We want the volume per atom of PdSi (Pnma) to come to 15.4 Å³, within 0.1 Å³, and ask which share of Si replaced by Ge achieves this. The answer comes from PET-MAD-S 1.6 calculations in UPET 0.3.1. The choice is restricted to 0, 25, 50, 75 and 100 %, since these are the only settings at which a run can be made.

Our first calculation is made at 0 %. It gives 14.7 Å³.

An extreme setting was used first, and it produced a value below what we want. The search can only go one way from there. The next run, with 50 %, gives 15.5 Å³. The search is finished, since this value is close enough to 15.4 Å³. It took two runs.